## Screening crystals of space group Pm-3m by transverse speed of sound

I look among 13 crystals of space group Pm-3m for one with a transverse speed of sound of 1.302 km/s within 0.100 km/s, calculating each candidate in turn with PBE in GPAW 26.7.0.

Earlier calculations provide the mean nearest-neighbour distance for each candidate, as follows.

| candidate | mean nearest-neighbour distance (Å) |
|---|---|
| Pb4Se3S | 3.0819 |
| Sc3PbSe4 | 2.8424 |
| Sc3AlGe | 2.7159 |
| Sc3AlSi | 2.6915 |
| Ba4TeSe3 | 3.3945 |
| ScPb3Se4 | 3.0330 |
| Mg3ZnSe4 | 2.7361 |
| Ba4Se3O | 3.2466 |
| CeB6 | 1.8343 |
| Ba3PbTe4 | 3.4854 |
| Sc3AlC | 2.4396 |
| Te | 3.1916 |
| Ta4C3N | 2.2316 |

Earlier results for crystals of space group Pm-3m show that those with a larger mean nearest-neighbour distance mostly have a lower transverse speed of sound. I used this to choose among the candidates.

1. Starting with CeB6, I obtain a transverse speed of sound of 4.941 km/s.
2. To bring the value down, I pick Te, with a larger mean nearest-neighbour distance (3.1916 Å), and get 1.350 km/s.

This is the crystal I was looking for.